We want to find the pressure at which Zr (hcp) attains a volume per atom of 22.51 Å³, to within 0.05 Å³. This is done with a series of calculations using PBE in CP2K. A run is possible at each of 0, 1.5, 3 and 4.5 GPa, and these are the only settings we can use.

At 0 GPa, the initial run gives a value of 23.57 Å³. The result up to this point is too high. It is known that pressure lowers the volume per atom, so the setting has to be shifted accordingly, and with 1.5 GPa the calculation gives 23.19 Å³.

The linear estimate based on the two most recent runs is about 4.2 GPa. Since 4.5 GPa is the nearest setting available, we calculate there and find 22.52 Å³. This lies within the tolerance of the target, so the search ends here.

For reference, every run discussed so far is collected in the following table, in the order in which it was carried out.

<table>
<tr><th>pressure (GPa)</th><th>volume per atom (Å³)</th></tr>
<tr><td>0</td><td>23.57</td></tr>
<tr><td>1.5</td><td>23.19</td></tr>
<tr><td>4.5</td><td>22.52</td></tr>
</table>